BAs (zinc blende): share of As replaced by N needed for a given longitudinal speed of sound

Looking for the share of As replaced by N that gives BAs (zinc blende) a longitudinal speed of sound of 9.63 km/s (within 0.40 km/s). Using LDA in CP2K. We can compute at 0, 25, 50, 75 and 100 % and at no other settings.

Started at 75 %. Result: 11.78 km/s.
Too high. Probe at 50 % to find the direction. It gives 9.67 km/s.
This meets the target of 9.63 km/s. Done after two runs.